Finding the biaxial strain in the (001) plane at which Mo2N (I4_1/amd) attains a target volume per atom

At what biaxial strain in the (001) plane does the volume per atom of Mo2N (I4_1/amd) come to 11.95 Å³, within 0.03 Å³? Calculations with PBEsol in VASP provide the answer. Only a fixed set of settings could be run, namely -3, -1.5, 0, +1.5 and +3 %.

At 0 %, the first calculation yielded 11.79 Å³. The last result was too low, and because stretching a crystal usually gives it more volume, the following run used +1.5 %. It returned 11.94 Å³. This is within the tolerance, so the search ended there after two runs.